The target for GaBN2 (Aem2) is a lattice parameter c of 4.8060 Å, within 0.0020 Å. The setting to find is the pressure, and rev-vdW-DF2 calculations in VASP 6.6.1 are used for it. Only a fixed set of settings can be run here: 0, 1, 2 and 4 GPa.

We start at 0 GPa and get 4.8166 Å.
We are too high at the moment. Since pressure usually shortens the lattice parameters, 2 GPa is the sensible next step. It comes out at 4.7982 Å.
A straight line through the last two runs reaches the target at about 1.2 GPa. The nearest available setting is 1 GPa, which gives 4.8071 Å.
Close enough to the target of 4.8060 Å. The search ends after three runs.